The question was which of 11 crystals that contain vanadium reaches a density of states near the Fermi level of 0.99 states/eV per atom within 0.05 states/eV per atom, and we answered it by calculating one candidate at a time with PBEsol in CP2K.

For each candidate the mean nearest-neighbour distance is already known from earlier calculations:

```
candidate    structure  mean nearest-neighbour distance (Å)
V4CN3             Cmmm                                 2.02
VAlNi2         Heusler                                 2.49
VO2             rutile                                 1.91
VPb2BiO6        P4/mmm                                 2.14
V3Pb             Pm-3n                                 2.57
VPbSbN            P3m1                                 2.32
NbVCO              R3m                                 2.08
ZrV2       cubic Laves                                 2.73
V2O5            I4/mmm                                 1.78
VS             WC type                                 2.36
VO2           P4_2/mnm                                 1.91
```

The choice is guided by earlier results for crystals that contain vanadium, in which a larger mean nearest-neighbour distance mostly came with a higher density of states near the Fermi level.

Starting with ZrV2, we obtain 1.86 states/eV per atom.

This is too high, so we turned to a crystal with a smaller mean nearest-neighbour distance: VPb2BiO6, whose mean nearest-neighbour distance is 2.14 Å, gives 0.17 states/eV per atom.

A straight line through the last two results puts the target at a mean nearest-neighbour distance of about 2.43 Å. Of the remaining candidates, VAlNi2 (2.49 Å) comes nearest, and it gives 0.97 states/eV per atom.

This lies within the tolerance around the target of 0.99 states/eV per atom, so this crystal is the one sought, found after three runs.